For BaSrTi2O6 (R3m), the biaxial strain in the (0001) plane is sought that yields a minimum direct gap of 3.570 eV, with a tolerance of 0.010 eV. Answers are obtained from HSEsol calculations carried out with the unnamed plane-wave code. Prior to these calculations, all structures had been relaxed using PBEsol. The available runs are restricted to settings of -2, -1, 0, +1 and +2 %.

The search starts at 0 % and returns 3.511 eV. The first value is below the target, and a single point cannot show the trend. A run at +1 % therefore follows, giving 3.570 eV. This value lies within the tolerance, and the search therefore ends after two runs.